The task is to find which of 10 crystals of space group I-42d has a formation energy of -0.762 eV/atom, to within 0.070 eV/atom. The formation energy is calculated for one candidate at a time with MACE-MPA-0 in MACE 0.3.16. Previous calculations provide the mean nearest-neighbour distance for each candidate, as follows.

| candidate | mean nearest-neighbour distance (Å) |
|---|---|
| AlAgTe2 | 2.70 |
| CO2 | 1.41 |
| CaGeH2O4 | 1.45 |
| AlAgO2 | 1.94 |
| MgGeAs2 | 2.52 |
| AlAgS2 | 2.36 |
| ZnGeP2 | 2.36 |
| MgCdSe2 | 2.62 |
| InCuTe2 | 2.67 |
| AlAgSe2 | 2.49 |

In crystals of space group I-42d, earlier calculations show the formation energy tending to be higher when the mean nearest-neighbour distance is larger. Candidates are chosen with this in mind.

First candidate: AlAgSe2, giving a formation energy of -0.632 eV/atom. Since the value is too high, the search moves to a smaller mean nearest-neighbour distance and takes AlAgS2 (2.36 Å), which yields -0.770 eV/atom. That matches the target of -0.762 eV/atom, so this is the crystal being looked for.